Goal: a minimum direct gap of 1.850 eV, within 0.100 eV, among 11 crystals that contain caesium. Method MS2, program VASP, one crystal per run. Geometry from a prior relaxation with r2SCAN.

Mean atomic mass of each candidate, already known:

```
candidate,structure,mean atomic mass (u)
Cs3ScBr6,Fm-3m,92
Cs2RbBiF6,Fm-3m,67
Cs3LaBr6,Fm-3m,102
Cs2Pb2Br3Cl3,Pmm2,103
Cs2TeI6,Fm-3m,128
Cs2Ca2Br3Cl3,Pmm2,69
Cs2Sn2Br3Cl3,Pmm2,85
CsNaBeF4,P6_3,34
CsBaI3,Pnma,130
Cs2Ba2Br3Cl3,Pmm2,89
Cs3YBr6,Fm-3m,97
```

For crystals that contain caesium, earlier results give a trend: where the mean atomic mass is higher, the minimum direct gap is mostly smaller. The choice of candidates follows this.

Began with CsNaBeF4, which gives 6.937 eV. Above target. The next candidate, Cs2Pb2Br3Cl3, has a higher mean atomic mass of 103 u and returns 2.002 eV. Too high, so the search moves to a higher mean atomic mass. Cs2TeI6, with 128 u, gives 1.795 eV. This is the crystal sought. Search closed.